Among 11 crystals of space group P3m1 that contain oxygen, the aim is to find a crystal with a band gap of 4.0 eV, within 0.2 eV. The calculations use r2SCAN in the unnamed plane-wave code and treat one candidate at a time.

Values of the formation energy for all candidates come from earlier calculations and are shown here.

| candidate | formation energy (eV/atom) |
|---|---|
| MgCdO2 | −1.97 |
| Zn2GeO3 | −1.24 |
| TiSi2SnO8 | −2.62 |
| LaAlO3 | −2.97 |
| CdHgO2 | −0.70 |
| MgZn7O8 | −1.79 |
| MgHg7O8 | −0.53 |
| NaLiO2 | −1.28 |
| MgCd7O8 | −1.36 |
| La2Lu2Y2O9 | −3.72 |
| InCuO2 | −0.99 |

Since earlier results for crystals of space group P3m1 that contain oxygen show that those with a higher formation energy mostly have a smaller band gap, the formation energy of each candidate offered a guide to where its band gap would lie.

1. The search starts with CdHgO2, which gives a band gap of 0.0 eV.
2. The result is too low. Turning to a lower formation energy, the next candidate is LaAlO3 (−2.97 eV/atom), which gives 2.8 eV.
3. With the value too low, a candidate with a lower formation energy follows. La2Lu2Y2O9, whose formation energy is −3.72 eV/atom, gives 4.0 eV.

This is the crystal sought, since its result meets the target of 4.0 eV.